**Matching a target density within a set of crystals of four elements**

Which of 10 crystals of four elements has a density of 3.971 g/cm³, to within 0.300 g/cm³? To answer this, candidates are calculated one after another with PBEsol in VASP. Known values of the mean atomic mass are listed for each candidate in the table below.

| candidate | structure | mean atomic mass (u) |
|---|---|---|
| Ce2FeIrSi2 | P-4m2 | 97.41 |
| ZrHf2TiO8 | Cmmm | 52.01 |
| AlCu2BS4 | I-4 | 36.64 |
| Ga4NiCu4Pd | P4mm | 69.82 |
| Co2Ni4PdPt | P2/m | 81.77 |
| KMnAgS2 | I-4m2 | 53.21 |
| Al3NiRhIr | P3m1 | 72.46 |
| TaNb3WC5 | R3m | 70.36 |
| ScAgPt2O4 | Immm | 75.87 |
| ZrMn2PbO6 | R3 | 50.43 |

The choice of candidates is guided by earlier results for crystals of four elements, in which a higher mean atomic mass mostly accompanies a higher density.

Starting with ZrHf2TiO8, one obtains a density of 7.243 g/cm³. As the result exceeds the target, the next candidate should have a lower mean atomic mass. AlCu2BS4, at 36.64 u, is chosen and yields 3.836 g/cm³. This result matches the target within the tolerance, so the crystal is the one being looked for. The search required two runs.